Which biaxial strain in the (0001) plane gives GaBAs2 (R3m) the wanted minimum direct gap

I want to know at which biaxial strain in the (0001) plane the minimum direct gap of GaBAs2 (R3m) reaches 0.181 eV, within 0.008 eV. I answer this with PBEsol calculations in Quantum ESPRESSO 7.5. The available runs cover 0, +0.8, +1.6 and +2.4 % and nothing in between.

Starting at 0 %, I obtain 0.342 eV. My first run used a setting at one end of the available range, and the value came out too high. That left only the settings on one side. I ran +0.8 % next, and it gave 0.285 eV.

A linear estimate gives about +2.26 %. The nearest available setting is +2.4 %, and there the value is 0.185 eV. That is within the tolerance, so I ended the search here after three runs.